My aim was a crystal with a shear modulus of 25.9 GPa, within 3.0 GPa, chosen from 11 crystals that contain titanium. I calculated each candidate's shear modulus in turn with SevenNet-0 in SevenNet 0.13.0.

Before choosing, it helps to look at the mean nearest-neighbour distance of the candidates, which earlier calculations have already supplied. The table below gathers them.

| candidate | structure | mean nearest-neighbour distance (Å) |
|---|---|---|
| ZrTiVN3 | I4mm | 2.08 |
| Ti2Pd2SiGe | Pmn2_1 | 2.52 |
| HfTiC | R3m | 2.18 |
| HfTi4N5 | Immm | 2.14 |
| Ti2SnPbO6 | Fm-3m | 2.14 |
| TiAl3 | Cu3Au type | 2.81 |
| TiMo2Si2C5 | R3m | 1.95 |
| TiSnPb2O6 | Fm-3m | 2.16 |
| TiMoN2 | R-3m | 2.09 |
| TiNbCu2 | P4mm | 2.61 |
| TiNbSi4 | F222 | 2.57 |

To pick the next candidate, I leaned on a pattern seen in earlier results for crystals that contain titanium: where the mean nearest-neighbour distance is larger, the shear modulus is mostly lower.

I began with TiNbSi4 and got 61.0 GPa. The result is above the target, so I picked TiAl3, whose mean nearest-neighbour distance is larger at 2.81 Å. It gives 10.0 GPa. That is too low, so next comes a crystal with a smaller mean nearest-neighbour distance: TiNbCu2, with 2.61 Å. It gives 27.5 GPa. With this, the search is over: this crystal is the one I was after.